This search looks for the biaxial strain in the (11-20) plane that gives VPbS2 (P6_3/mmc) a volume per atom of 19.311 Å³, within 0.040 Å³. Each run is a calculation with r2SCAN in VASP. The calculations could be run only at -3, -2, -1 and 0 %.

The search begins at 0 %, which gives 20.185 Å³. The value stands too high at this point. Because stretching a crystal usually gives it more volume, the right move is clear. The search goes to -2 %. There it finds 19.571 Å³.

The last two runs define a straight line. It hits the target at roughly -2.8 %. At -3 %, the nearest setting, the value is 19.297 Å³. This result is close enough to the target of 19.311 Å³. The search is over after three runs.